Choice of biaxial strain in the (010) plane for a target density in Nb2O5 (Pmmn)

Problem: at which biaxial strain in the (010) plane does the density of Nb2O5 (Pmmn) reach 4.340 g/cm³, within 0.007 g/cm³? Calculations with PET-OMat-S in UPET answer this. Admissible settings: -3, -2, -1 and 0 %. No intermediate values can be computed.

Starting at 0 % gives 4.289 g/cm³. The last result is too low, and stretching a crystal usually lowers its density. Accordingly, -2 % is tried next. It yields 4.385 g/cm³. A line through the last two points meets the target at about -1.1 %. The run at -1 %, the nearest setting, yields 4.337 g/cm³. The result lies within the tolerance, and the search stops here, after three runs.